# A target band gap among crystals of space group I-4

The aim is to find, among 10 crystals of space group I-4, a crystal whose band gap is 1.6 eV within 0.1 eV. We calculate one candidate after another, using HSE06 in VASP. For each candidate, the volume per atom is available from previous calculations and is listed below.

| candidate | volume per atom (Å³) |
|---|---|
| CuAgHgSiS4 | 20.93 |
| Cd2SiGeP4 | 21.82 |
| CdCu2SnSe4 | 24.89 |
| ZnAgAsO4 | 15.24 |
| NaGa2AgSe4 | 26.00 |
| ZnAgSbO4 | 16.97 |
| AlCd2CuSe4 | 25.22 |
| BeAg2SiS4 | 19.15 |
| ZnAgPO4 | 14.01 |
| Be2SiGeAs4 | 19.23 |

Earlier results for crystals of space group I-4 show that those with a larger volume per atom mostly have a smaller band gap, and we use this to guide the choice. For the first candidate, CdCu2SnSe4, the calculation gives 0.7 eV. Since this falls short, the next candidate should have a smaller volume per atom. We take CuAgHgSiS4, with 20.93 Å³, and get 1.6 eV. This crystal meets the target of 1.6 eV within the tolerance, which ends the search after two runs.